This section determines which biaxial strain in the (010) plane brings the density of Nb2O5 (Pmmn) to 4.632 g/cm³ within 0.010 g/cm³, using PBEsol in VASP. Calculations are available only at -3, -2, -1 and 0 %.

A first calculation at -2 % yields 4.653 g/cm³. So far the value is too high. It is known that stretching a crystal usually lowers its density. The next run accordingly used -1 % and obtained 4.600 g/cm³. Between -2 % and -1 % no further setting is available, and neither of their results lies within the tolerance of the target value. The target, 4.632 g/cm³, would be reached at about -1.6 % on a straight line between them. The closest result is that of -2 %, 4.653 g/cm³.